For 11 crystals of space group R-3m that contain nickel, the aim was to find one with a density of states near the Fermi level of 1.135 states/eV per atom, within 0.040 states/eV per atom. The density of states near the Fermi level was obtained one candidate at a time, with PBE in VASP 6.6.1. The crystal structures had been relaxed with PBEsol before these calculations were made.

The mean atomic mass is already known for every candidate and is listed below:

```json
[
  {"candidate": "Ni2Cu3", "mean atomic mass (u)": 61.60},
  {"candidate": "Ni3Pd4", "mean atomic mass (u)": 85.97},
  {"candidate": "CoNiW4", "mean atomic mass (u)": 142.16},
  {"candidate": "NiCu", "mean atomic mass (u)": 61.12},
  {"candidate": "CoNiSi2Ge2", "mean atomic mass (u)": 53.18},
  {"candidate": "NiRuGe4", "mean atomic mass (u)": 75.05},
  {"candidate": "LiNiO2", "mean atomic mass (u)": 24.41},
  {"candidate": "Co2Ni2Pd", "mean atomic mass (u)": 68.33},
  {"candidate": "NiPt", "mean atomic mass (u)": 126.89},
  {"candidate": "NiCuRu2", "mean atomic mass (u)": 81.09},
  {"candidate": "NiRuSi4", "mean atomic mass (u)": 45.35}
]
```

In the search, use was made of earlier results for crystals of space group R-3m that contain nickel, which show that a higher density of states near the Fermi level is mostly found together with a higher mean atomic mass.

The first calculation was done for NiRuSi4 and gave a density of states near the Fermi level of 0.348 states/eV per atom.

To bring the result up, Ni3Pd4 was taken next, as its mean atomic mass of 85.97 u is higher. It gave 1.557 states/eV per atom.

The last two results, joined by a straight line, reach the target at a mean atomic mass of about 71.79 u. The candidate nearest to this, NiRuGe4 (75.05 u), gave 0.479 states/eV per atom.

A linear estimate from the last two results places the target at a mean atomic mass of about 81.70 u. The nearest remaining candidate is NiCuRu2, at 81.09 u, which gave 1.246 states/eV per atom.

The search has been stopped without a match. From the results so far and the rule that guided the search, the wanted crystal should have a mean atomic mass between 75.05 u and 81.09 u, but none of the untried candidates falls in that range. The closest result was that of NiCuRu2, with 1.246 states/eV per atom.